# Finding the thickness of a film with (101) faces that gives Al2Cu (I4/mcm) a chosen mean nearest-neighbour distance

The question here is which thickness of a film with (101) faces brings the mean nearest-neighbour distance of Al2Cu (I4/mcm) to 2.483 Å within 0.001 Å. It is answered with r2SCAN calculations in VASP 6.6.1. At settings other than 3.8, 5.6, 7.5 and 9.4 Å, no runs could be done.

A first run at 3.8 Å results in 2.455 Å. With the first run at the limit of the range and its value too low, only the settings on the far side were left to try. 5.6 Å came next and gave 2.460 Å. The value approached the target but did not reach it, so 7.5 Å is tried next and gives 2.480 Å. Going in the same direction, the next run is at 9.4 Å, since the last step was not large enough. The result is 2.484 Å. This meets the target within the tolerance, which ended the search.

The complete set of runs, in the order in which they were made, is shown in the table below.

```
thickness (Å)  mean nearest-neighbour distance (Å)
3.8                                          2.455
5.6                                          2.460
7.5                                          2.480
9.4                                          2.484
```